### Biaxial strain in the (100) plane needed for a given minimum direct gap in BaCu2O2 (I4_1/amd)

At which biaxial strain in the (100) plane does the minimum direct gap of BaCu2O2 (I4_1/amd) reach 1.434 eV, within 0.010 eV? Calculations with mBJ in VASP 6.6.1 answer this. These calculations start from structures already relaxed with r2SCAN. Calculations can be done for -4.5, -3, -1.5 and 0 % and for no other setting.

The first run, at 0 %, gives 1.620 eV.

The first run sat at the edge of the available settings. Its value came out too high. All remaining candidates lie on one side, and −3 % is next. It yields 1.430 eV. This falls within the tolerance of the target value, 1.434 eV. The search ends after two runs.